Crystals of space group P3m1: finding a crystal by its maximum zone-centre phonon frequency without LO shift

Task: pick out, from 13 crystals of space group P3m1, one with a maximum zone-centre phonon frequency without LO shift of 604.7 cm⁻¹ (within 10.0 cm⁻¹). The maximum zone-centre phonon frequency without LO shift comes from SevenNet-l3i5 runs in SevenNet 0.13.0, one crystal per run. Earlier calculations give the mean nearest-neighbour distance of each candidate. They are listed below.

| candidate | mean nearest-neighbour distance (Å) |
|---|---|
| Cd2Hg2SeS3 | 2.6016 |
| ZrHfWN3 | 2.1951 |
| Si7PbC8 | 1.9181 |
| Al6CoCu2Ag | 2.4526 |
| Ti2NbCN2 | 2.1373 |
| Ti2NbMo3N6 | 2.1227 |
| Ga6As5P | 2.4570 |
| CrMo7N8 | 2.1286 |
| Al3Ga3SbAs5 | 2.5045 |
| Mg3Cd3SeS5 | 2.5212 |
| Re7Mo3 | 2.7644 |
| Si2GeSn3 | 2.5648 |
| AlBBiAs | 2.3019 |

Earlier results for crystals of space group P3m1 show a pattern. Those with a larger mean nearest-neighbour distance mostly have a lower maximum zone-centre phonon frequency without LO shift. This guides our choice.

1. We begin with ZrHfWN3. It gives 509.4 cm⁻¹.
2. That is too low. So we pick a crystal with a smaller mean nearest-neighbour distance: CrMo7N8, whose mean nearest-neighbour distance is 2.1286 Å. It gives 603.4 cm⁻¹.

That matches 604.7 cm⁻¹. The search ends after two runs.